We want to find the biaxial strain in the (001) plane at which NbMo3SeS7 (Pm) has a volume per atom of 19.22 Å³, to within 0.09 Å³, using rev-vdW-DF2 calculations in CP2K. Calculations are available only at the following settings: -3, -1.5, 0, +1.5 and +3 %.

At 0 %, the first run gives 18.75 Å³. The value so far is too low. Since stretching a crystal usually gives it more volume, the next setting to try is +3 %, which gives 19.67 Å³. Following a straight line through the previous two results leads to about +1.5 %, so the next run is at +1.5 %. It gives 19.20 Å³. That is close enough to the target of 19.22 Å³, and the search stops.